Using MACE-MPA-0 in MACE, we searched for the biaxial strain in the (100) plane at which the strain normal to the plane of SnSiO4 (P2_1) came to −0.7 %, within 0.1 %. Runs were possible only at the settings -1.6, -0.8, +0.8 and +1.6 %, so the calculations were limited to these values.

I started at −1.6 %, which gave 1.4 %. At this point the value was too high. From physics, a crystal that is stretched in a plane usually gets thinner across it. Following this, −0.8 % was run next and gave 0.7 %. The last two runs, joined by a straight line, pointed to about +0.80 %. Since the nearest available setting was +0.8 %, the run was made there. It gave −0.7 %. Since this lay within the tolerance, no further runs were needed, and three runs had been made in total.